# Finding the biaxial strain in the (0001) plane that gives SiO2 (P6_222) the in-plane stress we want

This example shows how to search for the biaxial strain in the (0001) plane that brings the in-plane stress of SiO2 (P6_222) to 2.75 GPa, within 0.30 GPa. Each run is a PET-MAD-S 1.6 calculation in UPET. You cannot pick any setting you like, though. A run can be carried out at -2, -1, +1 and +2 % only.

A first run at +1 % returns 1.43 GPa. At the moment the value is too low. It helps to recall that more stretching needs more tensile stress. Following this, we choose +2 %, and the result is 2.87 GPa. This lies within the tolerance, so the search is finished after two runs.